Tuning the lattice parameter a of PbSe (rock salt) by share of Pb replaced by Cd

Using VASP with PBE, I looked for the share of Pb replaced by Cd at which the lattice parameter a of PbSe (rock salt) came to 6.219 Å, allowing a deviation of 0.020 Å. Only the settings 0, 25, 50, 75 and 100 % were available for runs, so I could not check anything in between.

The starting point was 25 %, and the run there gave 6.114 Å.
The result fell short of the target, and I did not yet know which way to go, so I ran 50 % next to find out. It gave 5.997 Å.
The last two runs, joined by a straight line, pointed to about 3 %. The closest setting I could use was 0 %, and it gave 6.219 Å.
That matched the target of 6.219 Å within the tolerance, so I stopped.